## Finding the biaxial strain in the (0001) plane at which CdHgAsI (R3m) reaches a target density

The question is at what biaxial strain in the (0001) plane the density of CdHgAsI (R3m) equals 6.843 g/cm³, give or take 0.010 g/cm³. Each run is an LDA calculation in GPAW 26.7.0. Keep in mind that runs are restricted to -3, -2, -1 and 0 %.

At -3 %, the result is 7.038 g/cm³. So far the result is too high. We know that stretching a crystal usually lowers its density. That points to -2 %, which gives 6.944 g/cm³. The last two runs, joined by a straight line, point to about -0.9 %. So the next run is at -1 %, the nearest setting available, and it gives 6.850 g/cm³. That matches 6.843 g/cm³ within the tolerance, so no more runs are needed.